For AlGa2AsP2 (P3m1), the biaxial strain in the (0001) plane is varied until the density equals 3.95 g/cm³ within 0.01 g/cm³. Each run is a GFN1-xTB calculation in tblite 0.8.0. Runs are available only at the following settings: -3.6, -2.4, -1.2 and 0 %.

A first calculation at −2.4 % returns 3.89 g/cm³.

Stretching a crystal usually lowers its density. With the value too low, this points to −3.6 % as the next setting. Result: 3.96 g/cm³.

The target of 3.95 g/cm³ is met within tolerance, and the search stops here.

Interpolating between the runs places the exact value of 3.95 g/cm³ near −3.43 %.